Here we have 9 crystals that contain tellurium, and we want the one whose basal-plane lattice thermal conductivity at 300 K is 2.89 W/(m K), within 0.30 W/(m K). We'll compute basal-plane lattice thermal conductivity at 300 K candidate by candidate with PBEsol in Quantum ESPRESSO 7.5. From earlier calculations we already know the transverse speed of sound for every candidate. The table lists them.

| candidate | structure | transverse speed of sound (km/s) |
|---|---|---|
| Cd2TeSe | P-4m2 | 1.586 |
| Cd2TeS | P-4m2 | 1.653 |
| ZnTe | zinc blende | 2.050 |
| MgTe | wurtzite | 1.716 |
| MgCdTe2 | P-4m2 | 1.625 |
| Zn2TeS | P-4m2 | 2.318 |
| CdTe | wurtzite | 1.532 |
| KLiTe | P4/nmm | 1.952 |
| Mg2TeS | P-4m2 | 2.114 |

For crystals that contain tellurium, a higher transverse speed of sound has mostly gone with a higher basal-plane lattice thermal conductivity at 300 K in earlier results, so that's a useful guide here.

1. The first candidate is Zn2TeS, which gives 13.08 W/(m K).
2. Since the result is above the target, we pick KLiTe with its lower transverse speed of sound of 1.952 km/s. That gives 2.73 W/(m K).

So this is the crystal we were looking for.